**A target minimum optical phonon frequency among crystals of the WC type**

The task is to find, among 11 crystals of the WC type, a crystal with a minimum optical phonon frequency of 116.9 cm⁻¹, to within 10.0 cm⁻¹. Each candidate is calculated separately with PET-MAD-S 1.6 in UPET.

The volume per atom of each candidate has been calculated before. These results are collected below.

```
candidate  volume per atom (Å³)
ZrGa                       19.7
MoSb                       19.7
NbC                        11.7
MoP                        14.4
TaAs                       17.3
ZrHf                       23.0
AlCu                       13.3
CrN                         8.1
MgZr                       22.5
TiCu                       14.0
LiAl                       16.1
```

For crystals of the WC type, earlier results suggest a pattern. Where the volume per atom is larger, the minimum optical phonon frequency is mostly lower. We let this guide the search.

1. The first candidate is CrN, which gives 387.8 cm⁻¹.
2. We are above the target, so the next crystal should have a larger volume per atom. ZrGa fits, with 19.7 Å³, and gives 120.5 cm⁻¹.

That value is near enough to the target, and we stop here with this crystal.